This search addresses the strain along [111] under uniaxial stress at which TaC (rock salt) attains a density of 14.472 g/cm³ (tolerance 0.020 g/cm³), using VASP at the PBEsol level. Calculations were restricted to -1.5, 0, +1.5 and +3 %.

At 0 %, a value of 14.606 g/cm³ is obtained. Because stretching a crystal usually lowers its density and the current value was too high, +1.5 % was chosen for the next run, giving 14.512 g/cm³.

The previous step brought the value closer to the target without reaching it. Continuing to +3 % gives 14.412 g/cm³. No setting meets the tolerance. The neighbouring settings +1.5 % and +3 % give results either side of the target of 14.472 g/cm³, but neither lies close enough. The nearer is +1.5 %, with 14.512 g/cm³, and a straight line between the two results reaches 14.472 g/cm³ at about +2.1 %.